### Finding the pressure at which ZrSiC2 (R3m) reaches a given mean nearest-neighbour distance

The question is at which pressure the mean nearest-neighbour distance of ZrSiC2 (R3m) reaches 1.950 Å, within 0.003 Å. I answered it with LDA calculations in SIESTA. The setup allows runs at 0, 5, 10 and 20 GPa and at no other settings.

At 0 GPa, the first run gives 1.965 Å. The value so far is too high. Since pressure usually brings the atoms closer together, the next run was 5 GPa, which gave 1.948 Å. This lies within the tolerance of the target, which ends the search.